A search among crystals of four elements for a chosen formation energy

We looked for a crystal with a formation energy of −2.127 eV/atom, within 0.100 eV/atom, among 11 crystals of four elements. Each candidate was calculated in turn with PBE in VASP 6.6.1. For each candidate, the mean nearest-neighbour distance was available from previous calculations, as the table shows.

```
candidate,mean nearest-neighbour distance (Å)
Ba2SrPbO (P4/mmm),2.9274
YAlOs3Si (P6_3/mmc),2.6168
AlGa3As2P2 (Fmm2),2.4170
GaInTeSe (Ima2),2.7273
CsInPb2F6 (R3),2.4910
ScAg3Bi2Se6 (P-3m1),2.8685
MnFe2Ni7Pd2 (Pmm2),2.5343
NaLiTi4O8 (F-43m),2.0268
NaLiTi2O4 (C2/m),2.0994
InAuPdPt (Pmm2),2.8488
CuAgSnBi (Pmm2),2.7194
```

In choosing among the candidates, use was made of earlier results for crystals of four elements: those with a larger mean nearest-neighbour distance had mostly shown a higher formation energy.

The first crystal calculated was YAlOs3Si. Its formation energy came out at −0.331 eV/atom. Since the result was too high, the search moved to NaLiTi4O8, a crystal with a smaller mean nearest-neighbour distance of 2.0268 Å. Its value was −2.813 eV/atom. By a linear estimate through the last two results, the target lay at a mean nearest-neighbour distance of about 2.1899 Å. Of those not yet calculated, NaLiTi2O4, at 2.0994 Å, came closest. It gave −2.524 eV/atom. Too low a value led to AlGa3As2P2, whose mean nearest-neighbour distance of 2.4170 Å was larger. The calculation gave −0.418 eV/atom. The search ended without a match. Taken together with the rule that had guided it, the results indicated that the desired crystal would have its mean nearest-neighbour distance between 2.0994 Å and 2.4170 Å, yet none of the candidates still untried fell within that range. The nearest value obtained was that of NaLiTi2O4, at −2.524 eV/atom.